We look for a crystal with an elastic constant C44 of 10 GPa, within 2 GPa. There are 12 crystals of the CsCl type that contain silver to choose from. Each candidate is calculated on its own, with MACE-MPA-0 in MACE 0.3.16.

The table below shows the mean nearest-neighbour distance for each candidate. These values come from earlier calculations.

| candidate | mean nearest-neighbour distance (Å) |
|---|---|
| InAg | 3.023 |
| MgAg | 2.886 |
| LuAg | 3.090 |
| ZnAg | 2.755 |
| YAg | 3.164 |
| TiAg | 2.848 |
| CdAg | 2.931 |
| AgPb | 3.183 |
| LiAg | 2.755 |
| AgSn | 3.101 |
| ScAg | 2.984 |
| CuAg | 2.699 |

Which candidate comes next? For crystals of the CsCl type that contain silver, earlier results help. A larger mean nearest-neighbour distance there mostly means a lower elastic constant C44.

1. The first candidate is LuAg. The calculation gives 44 GPa.
2. The value is above the target. So the next crystal should have a larger mean nearest-neighbour distance. AgPb has 3.183 Å, and it gives 10 GPa.

This is the crystal we were looking for.